For KLaHf2O6 (Amm2), we look for the pressure that gives a band gap of 5.336 eV (within 0.007 eV). Calculations with HSE06@PBE in GPAW 26.7.0 will tell us. The crystal structures were relaxed beforehand, with PBEsol. The answer must come from the settings we can actually run. Those are 0, 2.5, 5 and 7.5 GPa, and only those.

Our starting point is 5 GPa. There the value is 5.375 eV. We are too high, and one point says nothing about the slope. Next we run at 2.5 GPa, and get 5.426 eV. Fit a straight line to the last two points. The target falls at roughly 6.9 GPa. So we run at 7.5 GPa, the nearest setting. We get 5.338 eV. That is within the tolerance, so the search ends.